This search finds the share of Br replaced by Cl that gives GaNiS2Br2 (single layer) a lattice parameter a of 3.4035 Å, within 0.0060 Å. Each run is an r2SCAN calculation in the unnamed plane-wave code. No setting other than 0, 25, 50, 75 and 100 % can be run.

The search starts at 100 %, which gives 3.3420 Å. Starting from an end of the range gave a value that was too low. All remaining settings lie on one side, and 75 % is next. The result is 3.3656 Å.

A straight line through the two latest results meets the target near 35 %, so the next run uses 25 % and gives 3.4212 Å. The linear estimate from the last two runs is about 41 %. The closest setting available is 50 %, which gives 3.3913 Å. The settings 25 % and 50 % are neighbours, and the target of 3.4035 Å falls between their results. Neither is within tolerance. The best available is 50 %, with 3.3913 Å. Interpolation between the two suggests about 40 %.